For NbVMoO8 (Cm), the aim is a volume per atom of 14.260 Å³ within 0.020 Å³, reached by varying the strain along [001] under uniaxial stress. The runs use PET-OMat-S in UPET. Calculations are available only at the settings -1, 0, +1 and +2 %.

A first calculation at 0 % yields 14.055 Å³. The value obtained so far is too low. Since stretching a crystal usually gives it more volume, the next run uses +2 %, which gives 14.267 Å³.

This value lies within the tolerance of the target, so the search stops here. Interpolation between the runs places a value of exactly 14.260 Å³ at about +1.93 %.